Here we look for a share of Ni replaced by Pt that brings the lattice parameter c of Ta2Ni (I4/mcm) to 4.86 Å. The tolerance is 0.02 Å. The runs use vdW-DF-cx in VASP. Only a fixed set of settings can be run: 0, 25, 50, 75 and 100 %.

The first try is at 50 %, and it gives 4.95 Å. We are above the target, but one run gives no direction. The second run, at 100 %, gives 5.14 Å. A straight line through the last two points meets the target at roughly 26 %. So we try 25 % next. The result is 4.89 Å. The last step helped but did not reach the target. We go further, to 0 %. It gives 4.81 Å. Here the search ends without a match. Between the neighbouring settings 0 % and 25 %, the results bracket 4.86 Å. Neither is close enough. The closer one is 25 %, at 4.89 Å. A straight-line estimate puts the target at roughly 16 %.